The strain along [100] under uniaxial stress that brings AlInAsP (Pmm2) to the wanted minimum direct gap

The question is at which strain along [100] under uniaxial stress the minimum direct gap of AlInAsP (Pmm2) reaches 1.14 eV, within 0.01 eV. I answer it with PBE calculations in GPAW 26.7.0. The geometries are those relaxed with PBEsol, a separate step with another method. Keep in mind that the setup allows -2, -1, 0, +1 and +2 % and nothing else.

I start at −2 % and get 1.01 eV. A value below the target came from the very first run, which used an extreme setting. Only the settings on the opposite side are left, and −1 % is tried next, giving 1.06 eV. Going by a straight line through the last two points, the target lies at about +0.6 %. So I take +1 %, the nearest setting, which gives 1.14 eV. That is within the tolerance, and the search stops here.